**Finding the biaxial strain in the (001) plane that gives Na4BrCl3 (Pm-3m) the right minimum direct gap**

This search looks for the biaxial strain in the (001) plane that brings the minimum direct gap of Na4BrCl3 (Pm-3m) to 4.61 eV, to within 0.02 eV, using PBEsol in GPAW 26.7.0. Runs are available at 0, +1.5, +3 and +4.5 % and at no other settings.

Starting at 0 %, the calculation returns 4.75 eV.
The search began at the edge of the range, where the result turned out too high. That narrowed the options to settings on one side only, and the following run, with +1.5 %, gives 4.66 eV.
A straight line through the last two runs reaches the target at about +2.3 %. The nearest available setting is +3 %, which gives 4.58 eV.
The search closes without a match. The target of 4.61 eV lies between the results for +1.5 % and +3 %, two adjacent settings, but both miss by more than the tolerance allows. Of the pair, +3 % comes nearest with 4.58 eV. Interpolating linearly between them puts the target at about +2.4 %.